# Which strain along [110] under uniaxial stress gives Ba2ZnWO6 (Fm-3m) the wanted uniaxial stress

We look for the strain along [110] under uniaxial stress that brings the uniaxial stress of Ba2ZnWO6 (Fm-3m) to −2.32 GPa (tolerance 0.40 GPa), calculating with WC in SIESTA. The calculations can be run at -2.4, -1.2, +1.2 and +2.4 % and at no other settings.

A first run at +2.4 % yields 3.91 GPa.
More stretching needs more tensile stress. With the value so far too high, the search continues at −1.2 %, which yields −2.36 GPa.
This meets the target of −2.32 GPa within tolerance, and the search ends after two runs in total.